## Selecting from crystals that contain germanium on the basis of band gap

To find which of 12 crystals that contain germanium reaches a band gap of 1.13 eV within 0.10 eV, calculations with PBEsol+D3(BJ) in GPAW 26.7.0 are made candidate by candidate. Before these calculations, the structures were relaxed with another method, PBEsol.

Each candidate's mean atomic mass is known beforehand and appears in the table below.

| candidate | structure | mean atomic mass (u) |
|---|---|---|
| Na2ZnGe | F-43m | 46.00 |
| Na2GeTeO6 | R3 | 34.22 |
| SiGeO4 | P2_12_12 | 27.45 |
| ZnCd2Ge | F-43m | 90.71 |
| Mg2SiGeN4 | Pc | 25.67 |
| SiGeO4 | C2/m | 27.45 |
| SiGeSn2O8 | Cmm2 | 38.84 |
| In2Ge2O7 | Fd-3m | 44.26 |
| Li2GeO3 | Cmc2_1 | 22.42 |
| Ge3SnSe8 | C2 | 80.70 |
| La2Au4HgGe | R-3m | 167.37 |
| SiGe4Sn3 | P3m1 | 84.34 |

For crystals that contain germanium, earlier results indicate that the band gap is mostly smaller where the mean atomic mass is higher. The search uses this as a guide. The search starts with Li2GeO3, which gives 3.70 eV. Too high a result calls for a higher mean atomic mass, and ZnCd2Ge, with 90.71 u, gives 0.00 eV. Linear estimation from the last two results suggests a mean atomic mass of about 69.85 u. Nearest among those left is Ge3SnSe8, with 80.70 u, which gives 1.26 eV. By a linear estimate from the last two results, the target corresponds to a mean atomic mass of about 81.73 u. The closest remaining candidate, SiGe4Sn3 at 84.34 u, gives 0.00 eV. The search ends here without a suitable crystal. Its guiding rule, applied to the results obtained so far, points to a mean atomic mass between 80.70 u and 84.34 u, yet no remaining candidate lies in this interval. Closest was Ge3SnSe8, with 1.26 eV.